Candidates for a given effective electron mass from crystals of two elements

The question is which of 10 crystals of two elements has an effective electron mass of 0.91 mₑ, within 0.03 mₑ. The effective electron mass is calculated one candidate at a time with PBE in Elk. The candidates and their band gaps, known from earlier calculations, are shown in the table below.

| candidate | band gap (eV) |
|---|---|
| MgSe (P6_3mc) | 2.55 |
| GaN (wurtzite) | 1.72 |
| CuBr (zinc blende) | 0.42 |
| HfO2 (P4_2/nmc) | 4.69 |
| MgS (rock salt) | 2.75 |
| YF3 (Fm-3m) | 5.74 |
| CdSe (wurtzite) | 0.53 |
| ZrO2 (P4_2/nmc) | 4.02 |
| SbF3 (Fm-3m) | 3.45 |
| CdS (wurtzite) | 1.09 |

Earlier results for crystals of two elements show that those with a larger band gap mostly have a larger effective electron mass. This trend guides the choice of candidates.

First, SbF3 is calculated. The result is 0.52 mₑ.

Too low, so we move to a larger band gap. The candidate is YF3, at 5.74 eV. The calculation yields 0.90 mₑ.

This is the crystal that was looked for. No further candidates need to be checked.